This search looks for the share of Si replaced by Ge at which the longitudinal speed of sound of CoSi2 (fluorite) comes to 5.039 km/s, within 0.080 km/s. Each run uses PET-OMat-S in UPET. Only the values 0, 25, 50, 75 and 100 % can be sampled in the calculations.

A first run at 25 % yields 6.536 km/s. Too high so far. To find the direction, a second run is made at 50 %, giving 5.885 km/s.

The last two runs, joined by a straight line, point to about 82 %. At 75 %, the nearest available setting, the result is 5.215 km/s. The direction was right, but the step was too small. A run further on, at 100 %, gives 5.023 km/s. This value is close enough to the target. The search is complete after four runs.